To find which of 8 crystals of space group P4/mmm reaches a mean nearest-neighbour distance of 2.4955 Å within 0.0080 Å, the candidates are calculated in turn with MEAM in LAMMPS.

For all candidates, the mean atomic mass is available before the search begins. The values are as follows.

| candidate | mean atomic mass (u) |
|---|---|
| NiCu | 61.1 |
| Mn3Fe13 | 55.7 |
| CoPt | 127.0 |
| Fe7Co4Ni3 | 57.3 |
| Mn3Co2Ni | 56.9 |
| CoPd | 82.7 |
| Ni3Pd | 70.6 |
| Ti3Pd5 | 84.5 |

Earlier results for crystals of space group P4/mmm show that those with a higher mean atomic mass mostly have a larger mean nearest-neighbour distance. The next candidate is chosen with this in mind.

The search begins with Mn3Co2Ni, which gives 2.4574 Å. Because the value is too low, the search turns to Ni3Pd, which has a higher mean atomic mass (70.6 u). The calculation gives 2.5270 Å. By a straight line through the two latest results, the target lies near a mean atomic mass of 64.4 u. So next is NiCu, at 61.1 u: 2.5199 Å. To bring the value down, the next candidate should have a lower mean atomic mass. The choice is Fe7Co4Ni3, at 57.3 u, which gives 2.4627 Å. At this point the workflow stops. The rule used to choose candidates, together with the results gathered, places the wanted mean atomic mass between 57.3 u and 61.1 u. None of the candidates not yet computed has a value in that interval, so no further run is started. The nearest result was that of NiCu, 2.5199 Å.